**Search among films with (11-20) faces for a prescribed ionisation energy**

The search covers 10 films with (11-20) faces, with the aim of finding an ionisation energy of 5.355 eV (tolerance 0.070 eV). Candidates were calculated one after another with LDA in SIESTA 5.4.2. Structural relaxation was carried out beforehand with PBEsol. Values of the band gap from earlier calculations are collected below for all candidates.

| candidate | crystal structure | film | band gap (eV) |
|---|---|---|---|
| Si2GeSn(11-20) | P3m1 | 4.1 Å, H-capped | 2.78 |
| YCuTe2(11-20) | P3m1 | 8.6 Å | 1.10 |
| HfSiC2(11-20) | R3m | 9.8 Å | 0.75 |
| Al2GaIn2As5(11-20) | R3m | 8.3 Å | 1.10 |
| Al2AsP(11-20) | R3m | 11.8 Å | 1.01 |
| MgZn2S3(11-20) | P3m1 | 3.9 Å | 3.24 |
| Sc2AlInN4(11-20) | R-3m | 4.7 Å | 0.43 |
| Hg3Te2Se(11-20) | P3m1 | 4.5 Å | 1.64 |
| GeSn(11-20) | R-3m | 6.5 Å, H-capped | 0.86 |
| AlGaIn2Sb4(11-20) | P3m1 | 4.5 Å | 1.41 |

Among films with (11-20) faces, a larger band gap has mostly gone with a higher ionisation energy in earlier results, and the selection was made accordingly.

1. The calculation for Al2GaIn2As5(11-20), taken first, yields 5.255 eV.
2. Since the value falls short of the target, AlGaIn2Sb4(11-20) was taken next because of its larger band gap of 1.41 eV. The result is 5.197 eV.
3. Contrary to the expected trend, the result for AlGaIn2Sb4(11-20) is further from the target. The band gap is therefore not all that counts. Further candidates were calculated. To raise the result, a candidate with a larger band gap was selected: Hg3Te2Se(11-20), with 1.64 eV. It gives 5.319 eV.

This crystal meets the criterion, and the search stops here.